Which pressure puts the volume per atom of Ga3PN2 (P6_3mc) at 14.067 Å³, allowing 0.030 Å³ either way? Runs with AM05 in SIESTA provide the answer. Runs were possible at a fixed set of values, namely 0, 1.5, 3 and 6 GPa.

The first run, at 0 GPa, gives 14.221 Å³. The value stands too high at this point. Because pressure lowers the volume per atom, the right move is clear. The search goes to 1.5 GPa. There it finds 14.057 Å³. This meets the target closely enough, and the search ends.